Search for a target shear modulus among crystals that contain scandium

Among 12 crystals that contain scandium, one with a shear modulus of 132 GPa within 4 GPa is sought. Candidates are calculated one after another using PET-OMat-S in UPET. The table below lists the formation energy of each candidate, taken from earlier calculations.

| candidate | structure | formation energy (eV/atom) |
|---|---|---|
| ScPd5 | F-43m | -0.42 |
| ScTiSi | P4/nmm | -0.69 |
| ScZrPt4 | F-43m | -0.90 |
| Sc4InN5 | I4/mmm | -1.50 |
| ScGa2InN4 | Pm | -0.63 |
| Sc5In2N7 | I4/mmm | -1.30 |
| Sc4AlN5 | C2/m | -1.77 |
| ScGeSbSe4 | Cmme | -0.64 |
| Sc2GaIn2N5 | C2/m | -0.64 |
| Y2ScInN4 | C2/m | -1.29 |
| La3ScBr3 | Pm-3m | -1.02 |
| ScMn2Sb2 | P-3m1 | -0.15 |

Earlier results for crystals that contain scandium show that those with a higher formation energy mostly have a lower shear modulus. This trend guides the choice of candidates.

The search begins with ScGeSbSe4, whose shear modulus comes out as 29 GPa.

The value lies below the target. The search therefore moves to Sc4AlN5, with a lower formation energy of -1.77 eV/atom, and obtains 144 GPa.

Following a straight line through the two most recent results leads to a formation energy near -1.65 eV/atom. The next candidate is therefore Sc4InN5, at -1.50 eV/atom, giving 129 GPa.

The result matches the target of 132 GPa within the tolerance, so this is the crystal that was looked for.